## Finding a crystal with a target band gap among crystals that contain gallium

I ask which of 13 crystals that contain gallium has a band gap of 1.3 eV, within 0.1 eV, and calculate the band gap one candidate at a time with PBEsol+D3 in GPAW. All structures were relaxed with PBE prior to the calculations reported here. The following table lists the mean atomic mass of all candidates, which is known beforehand.

| candidate | structure | mean atomic mass (u) |
|---|---|---|
| GaCuBSe4 | I-4 | 65.71 |
| Mg2Al3GaO8 | C2/m | 23.38 |
| GaAlSb2 | P-4m2 | 85.06 |
| Ga3InO6 | Cm | 42.00 |
| AlGa5P6 | P3m1 | 46.79 |
| Ga4BAs5 | R3m | 66.43 |
| GaIn2As3 | P3m1 | 87.35 |
| Lu2AlGaO6 | Cm | 54.26 |
| Ga4Sb3P | Amm2 | 84.39 |
| Al2GaInCd2O8 | Pm | 42.24 |
| Al2Ga2P3N | Fmm2 | 37.54 |
| GaSbO4 | P3_121 | 42.58 |
| CaGa4 | C2/m | 63.79 |

Among crystals that contain gallium, a higher mean atomic mass has mostly gone with a smaller band gap in earlier results, and I rely on this to choose among the candidates. Ga3InO6 is calculated first and gives 1.6 eV. The value lies above the target, so I select AlGa5P6, with a higher mean atomic mass of 46.79 u. I find 1.3 eV. The calculation for AlGa5P6 gives 1.3 eV and thus meets the target. In total, I needed two runs.